We look for the strain along [0001] under uniaxial stress that gives Al5Mo (P6_322) a mean nearest-neighbour distance of 2.7031 Å, to within 0.0030 Å, using r2SCAN in VASP 6.6.1. The setup allows runs at -2, -1, 0, +1 and +2 % and at no other settings.

We begin with 0 %, which yields 2.7365 Å. We know that stretching a crystal usually moves its atoms apart. With the value too high, the next setting is -1 %, and it returns 2.7207 Å. The linear estimate from the last two runs points to -2.1 %. We run at -2 %, the closest setting we have, and get 2.7051 Å. This meets the target of 2.7031 Å, so no further runs are needed.